The question here is at which biaxial strain in the (001) plane the density of ZrS2 (P2_1/c) reaches 4.35 g/cm³, within 0.01 g/cm³. I answered it with MACE-MPA-0+D3(BJ) calculations in MACE. Results can be computed for -2.4, -1.2, 0, +1.2 and +2.4 %, but not for any other setting.

At 0 %, the first run gives 4.45 g/cm³. So far the result is too high. Since stretching a crystal usually lowers its density, the next setting should be +1.2 %. The run with +1.2 % gives 4.40 g/cm³.

I drew a straight line through the last two results. It meets the target at about +2.4 %. The nearest setting is +2.4 %, which gives 4.35 g/cm³. The result of 4.35 g/cm³ is within the tolerance. So the target is reached at +2.4 %. The search needed three runs.